At which biaxial strain in the (100) plane does the mean nearest-neighbour distance of GaIn7Sb2As6 (Pm) reach 2.6769 Å, within 0.0010 Å? Calculations with PET-OMat-S in UPET answer this question. Runs are restricted to -0.8, 0, +0.8 and +1.6 %, and no intermediate settings can be computed.

The first run, at 0 %, gives 2.6628 Å. Because stretching a crystal usually moves its atoms apart, a value that is too low calls for a move toward +0.8 %. The run there gives 2.6703 Å. Drawing a straight line through the last two results puts the target near +1.50 %, so the next run is at +1.6 %. It gives 2.6774 Å. After three runs, the setting +1.6 % gives 2.6774 Å, which meets the target.